We look for the strain along [0001] under uniaxial stress that brings the band gap of WMoS4 (P-6m2) to 1.49 eV, allowing a tolerance of 0.01 eV. The calculations use HSE06@PBE in GPAW 26.7.0. Before these calculations, the structures were relaxed using r2SCAN+D3(BJ), which is not the method used for the values here. Since calculations could be done at 0, +0.5, +1 and +1.5 % only, the question must be answered among these values.

At +1 %, the starting point, the result is 1.47 eV. The result lies below the target, and the direction is not yet known, so we add a run at +0.5 %. It gives 1.44 eV. A linear estimate based on the last two results gives about +1.33 %. The closest setting available is +1.5 %, and there the result is 1.49 eV. The result is therefore acceptable and no further runs are needed.